# Finding the biaxial strain in the (0001) plane that gives Nb2Cr2SiC3 (P3m1) a chosen strain normal to the plane

We want to find the biaxial strain in the (0001) plane at which Nb2Cr2SiC3 (P3m1) has a strain normal to the plane of 0.987 %, with a tolerance of 0.100 %. To do this, we run PET-OMat-S calculations in UPET 0.3.1 at several settings. The available settings are -1, -0.5, +0.5 and +1 %. Any answer therefore has to be one of these values.

We begin at +1 % and obtain -0.930 %.

The result so far is too low. Since a crystal that is stretched in a plane usually gets thinner across it, the next setting should lie on the side that corrects this, so we ran +0.5 %, which gave -0.475 %.

A straight line through the last two runs reaches the target at about -1.11 %. The nearest available setting is -1 %, which gives 0.983 %.

That is close enough to the target of 0.987 %, and no further runs were needed. In total the search took three runs.

For reference, all of these runs are collected in the following table, in the order they were carried out.

| strain (%) | normal strain (%) |
|---|---|
| 1 | -0.930 |
| 0.5 | -0.475 |
| -1 | 0.983 |